Looking for the right bulk modulus among crystals of space group Cm that contain carbon

We have 12 crystals of space group Cm that contain carbon and want the one with a bulk modulus of 287.88 GPa, allowing 8.00 GPa. The bulk modulus is calculated with PET-OMAD-S in UPET for one candidate at a time. We start from the formation energy of each candidate, which earlier calculations provide. The values are collected below.

| candidate | formation energy (eV/atom) |
|---|---|
| HfTa6NbC4 | -0.646 |
| Si2SnC | 0.424 |
| Si4Ge2C | 0.173 |
| Zr2Nb3C2N3 | -1.209 |
| Ta3WC2N2 | -0.796 |
| Si2Ge3SnC6 | 0.285 |
| Si9SnC2 | 0.346 |
| Ti2Ta4WC7 | -0.693 |
| HfTiCN | -1.481 |
| Hf2TaVC2 | -0.590 |
| Cs3RbPd2C4 | 0.059 |
| Si8Sn3C | 0.154 |

Earlier results tell us something useful here: among crystals of space group Cm that contain carbon, the bulk modulus is mostly lower when the formation energy is higher. The choice of candidates follows this trend.

For Si2SnC, our first candidate, the calculation gives 93.53 GPa.

Too low. Next is Ti2Ta4WC7, whose formation energy is lower, at -0.693 eV/atom. Its result is 289.02 GPa.

This lies within the tolerance of the target, so we have found our crystal.